For CdSe (zinc blende), the question was which share of Se replaced by S would bring the Debye temperature to 288.45 K, within 4.00 K. Runs with Stillinger-Weber in LAMMPS 22 Jul 2025 were made to settle it. Calculations were limited to the settings 0, 25, 50, 75 and 100 %.

We began at 25 % and obtained 271.06 K.

As the first value was too low and its trend unknown, a second run was made at 50 %, which gave 288.94 K. With the result inside the tolerance around the target of 288.45 K, the search finished after two runs.